Searching crystals that contain aluminium for a target volume per atom

Which of 12 crystals that contain aluminium has a volume per atom of 9.21 Å³, within 0.80 Å³? To find out, we calculate the volume per atom with PBE+D3 in SIESTA 5.4.2 for one candidate after another. Each candidate's mean atomic mass is known in advance and appears in the table below.

| candidate | structure | mean atomic mass (u) |
|---|---|---|
| Al2O3 | Cmcm | 20 |
| AlIn2As3 | P3m1 | 80 |
| MgZnAl4O8 | F-43m | 23 |
| Al3InAs2P2 | R3m | 51 |
| AlGa3Sb4 | P-43m | 90 |
| AlInO3 | P6_3/mmc | 38 |
| AlGa4Sb5 | I-4 | 91 |
| Al8Te3Se3S2 | Pm | 56 |
| Al2O3 | I4/mmm | 20 |
| Al7InP8 | R3m | 34 |
| ZnAl2O4 | spinel | 26 |
| Al2SbAs | P3m1 | 63 |

Earlier results for crystals that contain aluminium show that those with a higher mean atomic mass mostly have a larger volume per atom. This guides the choice of the next candidate.

For the first candidate, Al2O3 (Cmcm), the volume per atom comes out as 8.30 Å³. Since the value falls short of the target, MgZnAl4O8 was taken next because of its higher mean atomic mass of 23 u. The result is 9.70 Å³. This crystal meets the target of 9.21 Å³, and the search stops after two runs.